At which biaxial strain in the (001) plane does the maximum zone-centre phonon frequency without LO shift of MnIn2O4 (spinel) reach 521 cm⁻¹, within 1 cm⁻¹? We answer this with PBE calculations in the unnamed code. We can only run the calculation at -1.5, -0.75, 0, +0.75 and +1.5 %. No other settings are available.

We begin with 0 % and obtain 526 cm⁻¹.
This is too high. One run does not show which way to go, so we try +1.5 %. It gives 516 cm⁻¹.
A linear estimate puts the target at about +0.75 %. We choose the nearest setting, +0.75 %. The run gives 521 cm⁻¹.
This meets the target. The search is over after three runs.